Selecting from point defects in crystals that contain silicon by change in volume per atom

Task: among 9 point defects in crystals that contain silicon, identify one whose change in volume per atom is 8.0 % to within 0.2 %. The change in volume per atom is obtained with optB88-vdW calculations in CP2K, one crystal at a time.

The following table lists the distance to the site's neighbours for each candidate, taken from earlier calculations.

| candidate | crystal structure | defect | mean distance to neighbours (Å) |
|---|---|---|---|
| PtSi | Pnma | 25% Ag | 2.786 |
| SiGe5Sn2 | P3m1 | 25% Sb | 2.725 |
| Si2GeSn | P3m1 | Sb-doped, cell of 32 atoms | 2.718 |
| Si11Sn | Cm | 4.55% Ga | 2.426 |
| Si7Ge3 | Imm2 | 6.67% As | 2.489 |
| Si2Ge | Pm | B-doped, cell of 24 atoms | 2.135 |
| Si9GeC2 | Cm | In-doped, cell of 24 atoms | 2.196 |
| SiSn3C4 | P-43m | P-doped, cell of 32 atoms | 2.439 |
| Ti3PdSi4 | Pm | 12.5% Bi | 2.938 |

Earlier results suggest that, for point defects in crystals that contain silicon, a larger distance to the site's neighbours usually comes with a larger change in volume per atom, so we choose accordingly. Starting with In-doped Si9GeC2, the calculated change in volume per atom is 2.4 %. The result is too low, so a crystal with a larger distance to the site's neighbours comes next: Sb-doped Si2GeSn, with a distance to the site's neighbours of 2.718 Å. It gives 0.4 %. Against expectation, Sb-doped Si2GeSn moved away from the target. The distance to the site's neighbours is therefore not decisive on its own. The search continues. Since the value falls short of the target, we choose a larger distance to the site's neighbours: Ti3PdSi4 with 12.5% Bi (2.938 Å), which gives 7.9 %. The result agrees with the target of 8.0 % within the tolerance, so this is the crystal sought.